### WMoTe2Se2 (P-6m2): finding the biaxial strain in the (0001) plane that gives a chosen band gap

Which biaxial strain in the (0001) plane brings the band gap of WMoTe2Se2 (P-6m2) to 0.46 eV, within 0.01 eV? Calculations with rSCAN, carried out in GPAW 26.7.0, settle this. The calculations start from structures relaxed with another method, r2SCAN+D3(BJ). Calculations can be run only at the settings -0.75, 0, +0.75 and +1.5 %.

The first run, at +0.75 %, gives 0.29 eV.

The result lies below the target. A single run cannot reveal the trend, so the next run is at +1.5 %. The value there is 0.22 eV.

A straight line through the last two runs reaches the target at about -1.07 %. The nearest available setting is -0.75 %, and it gives 0.46 eV.

This value is close enough to the target of 0.46 eV. No further run is needed.